Using PET-OMat-S in UPET 0.3.1, we calculate the shear modulus of 11 crystals of space group Cm one by one until we find a value within 3.0 GPa of 18.8 GPa.

For each candidate we already have the mean nearest-neighbour distance from previous calculations, as listed here:

\begin{tabular}{lr}
\hline
candidate & mean nearest-neighbour distance (Å) \\
\hline
Ni5Pt3Si8 & 2.3325 \\
Ga5BiSb4 & 2.6984 \\
AlIn4AuAs5P & 2.5572 \\
TiTaSiGe & 2.6150 \\
HfIn2GeO7 & 1.9039 \\
Sc3CoBC3 & 1.8819 \\
AlGa4As5 & 2.4886 \\
YSc4AlN6 & 2.2122 \\
Al2Ga2InAs2P3 & 2.4293 \\
Ti4Nb4C5 & 2.1412 \\
SnPb5Se3S3 & 2.9660 \\
\hline
\end{tabular}

We rely on a trend seen earlier for crystals of space group Cm: where the mean nearest-neighbour distance is larger, the shear modulus is mostly lower. This helps decide which candidate comes next.

The calculation for HfIn2GeO7, our first candidate, returns 38.9 GPa.

Since the value is too high, the next choice is Ti4Nb4C5, whose mean nearest-neighbour distance of 2.1412 Å is larger. It yields 96.6 GPa.

The result for Ti4Nb4C5 moved away from the target, against the rule of thumb, so mean nearest-neighbour distance is not all that counts. The search continues. Since the value is too high, the next choice is Ga5BiSb4, whose mean nearest-neighbour distance of 2.6984 Å is larger. It yields 26.7 GPa.

To bring the value down toward the target, we try a larger mean nearest-neighbour distance. SnPb5Se3S3, at 2.9660 Å, gives 20.8 GPa.

SnPb5Se3S3, at 20.8 GPa, is close enough to 18.8 GPa, and the search ends.